### Search over biaxial strain in its plane for the ionisation energy of Ge2TeSe (single layer)

At which biaxial strain in its plane does the ionisation energy of Ge2TeSe (single layer) reach 5.108 eV, within 0.030 eV? Calculations with rev-vdW-DF2 in VASP answer this. Values are available at 0, +1.5, +3 and +6 %. Other settings have no entries.

The search begins at 0 %, with a result of 4.466 eV. The first run used a setting at one end of the range. Its result was too low. Only settings on one side are left. The next run uses +1.5 % and gives 4.651 eV. A linear estimate places the target at about +5.2 %. So the next run is at +6 %, which gives 5.095 eV. The target is met within the tolerance. The search ends after three runs.